Here we search for the biaxial strain in the (0001) plane that gives ScGaN2 (R-3m) an in-plane stress of -2.8 GPa, with a tolerance of 0.5 GPa, by running PET-MAD-S 1.6 calculations in UPET. Runs are available at -1, -0.5, +0.5 and +1 % and at no other settings.

To begin, we try -1 %. The result is -5.6 GPa. A value that is too low can be corrected with some basic physics: more stretching needs more tensile stress. So we move to +0.5 %. This gives 2.6 GPa.

The straight line through our last two points crosses the target near -0.49 %. Running at -0.5 %, the closest setting, gives -2.8 GPa. At -0.5 % we get -2.8 GPa, which meets the target. The search needed three runs.